Which of 11 films that contain gallium has an electron affinity of 3.7 eV, within 0.1 eV? The electron affinity is calculated with PBE in Quantum ESPRESSO 7.5, one candidate at a time.

From earlier calculations we know the band gap of each candidate. These values are collected below.

| candidate | crystal structure | film | band gap (eV) |
|---|---|---|---|
| Al5Ga2N7(11-20) | – | 11 Å, Ga at the surface | 2.580 |
| AlGa2P3(11-20) | P3m1 | 5.8 Å | 0.541 |
| ScGaO3(100) | C2/m | 12.7 Å | 3.437 |
| GaAl3N4(11-20) | P3m1 | 6.3 Å | 2.430 |
| Ga3In2As5(11-20) | R3m | 4.2 Å | 1.514 |
| Ga4CdAs4Se(11-20) | R3m | 8.2 Å | 1.129 |
| AlGa4SbAs4(100) | Imm2 | 8.3 Å | 0.773 |
| AlGaO3(001) | C2/m | 5.6 Å | 1.736 |
| Ga2In3As5(100) | I-4m2 | 4.3 Å | 1.083 |
| GaInAsP(11-20) | R3m | 10.3 Å | 0.936 |
| AlGa2Sb2As(010) | – | 9 Å, As at the surface | 0.750 |

For films that contain gallium, earlier results show that band gap and electron affinity mostly move in opposite directions: a larger band gap usually means a smaller electron affinity. The choice follows from this.

1. The search starts with Ga2In3As5(100), which gives 4.0 eV.
2. The result is above the target. We therefore turn to a crystal with a larger band gap, namely Ga3In2As5(11-20) (1.514 eV), and obtain 3.7 eV.

This crystal meets the target of 3.7 eV within the tolerance, so it is the one we wanted.